### Searching among crystals of three elements for a target elastic constant C44

Using PBE in VASP 6.6.1, we compute the elastic constant C44 of 11 crystals of three elements one by one until a candidate reaches 21.67 GPa within 5.00 GPa. We list the volume per atom of all candidates, taken from earlier calculations, in the table below.

| candidate | structure | volume per atom (Å³) |
|---|---|---|
| GaInN2 | P4/mmm | 11.6 |
| K8SeO3 | Pm-3m | 26.7 |
| NaNbO3 | P4/mbm | 12.2 |
| Zr4C3N | Pm-3m | 12.8 |
| MoPbO3 | cubic perovskite | 13.0 |
| MgHgS2 | R3m | 24.9 |
| Pb2TeSe | R-3m | 32.4 |
| Zn3Te2S | I-4m2 | 26.2 |
| La4Se3S | Pm-3m | 27.7 |
| Hf3CrN4 | Pm-3m | 11.2 |
| MgZn3Se4 | Pm-3m | 19.8 |

The choice of candidates follows a trend seen in earlier results for crystals of three elements. In these, a larger volume per atom usually comes with a lower elastic constant C44. Our first calculation, for Zn3Te2S, gives 32.27 GPa. A larger volume per atom should lower the result, so we calculate La4Se3S, with 27.7 Å³, and find 18.41 GPa. The crystal thus meets the target of 21.67 GPa, and no further candidate is needed.